Among 10 point defects in crystals that contain titanium, which one reaches a change in volume per atom of 0.9 %, within 0.1 %? We calculate the change in volume per atom with r2SCAN+D3(BJ) in VASP, candidate by candidate. Earlier calculations give the distance to the site's neighbours of each candidate. The table lists these values.

```
candidate   crystal structure                      defect  mean distance to neighbours (Å)
ZrTiS4                  P-3m1                     12.5% P                           2.4791
TiSnTe2S2                P3m1  Ga-doped, cell of 24 atoms                           2.4062
TiNbSe                 P4/nmm  Te-doped, cell of 24 atoms                           2.8038
TiSnSe2S2                P3m1  Cl-doped, cell of 24 atoms                           2.7305
HfTiTe2Se2               P3m1  Nb-doped, cell of 24 atoms                           2.7140
TiMoTe2S2                P3m1  Sb-doped, cell of 24 atoms                           2.7310
TiMoSe2S2                P3m1   P-doped, cell of 24 atoms                           2.4158
TiS3                   P2_1/m  Hf-doped, cell of 32 atoms                           2.5904
HfTiS4                  P-3m1  Nb-doped, cell of 24 atoms                           2.4793
TiSe5                    Cmcm                    3.33% Te                           2.7113
```

For point defects in crystals that contain titanium, distance to the site's neighbours and change in volume per atom tend to rise together. A larger distance to the site's neighbours mostly means a larger change in volume per atom. This trend steers the search.

First candidate: ZrTiS4 with 12.5% P, with a change in volume per atom of -0.9 %. The result is too low. TiSe5 with 3.33% Te has a larger distance to the site's neighbours, namely 2.7113 Å. It comes out at 1.0 %. This is the crystal we were looking for. Its result matches the target, 0.9 %.